The question here is which of 15 crystals with the fluorite structure reaches a volume per atom of 15.44 Å³, within 1.00 Å³. Candidates are calculated one after the other with PBE, using VASP.

The table below lists the mean atomic mass of each candidate, which was known before the search began.

| candidate | mean atomic mass (u) |
|---|---|
| MoAs2 | 81.93 |
| TaGa2 | 106.80 |
| MgI2 | 92.70 |
| WSe2 | 113.93 |
| PdS2 | 56.85 |
| ZnPt2 | 151.85 |
| TeO2 | 53.20 |
| VH2 | 17.65 |
| PbTe2 | 154.13 |
| InAs2 | 88.22 |
| TlSi2 | 86.85 |
| AuOs2 | 192.48 |
| LuH2 | 59.00 |
| TlB2 | 75.33 |
| BaF2 | 58.44 |

For crystals with the fluorite structure, the mean atomic mass and the volume per atom have mostly risen together in earlier results. Those with a higher mean atomic mass tend to have a larger volume per atom, and this guides the choice.

The first candidate is TeO2, and its volume per atom comes out as 12.93 Å³. To bring the result up, the search picks a crystal with a higher mean atomic mass: TlB2 (75.33 u). It gives 15.72 Å³. With this result the search is complete. It took two runs in total.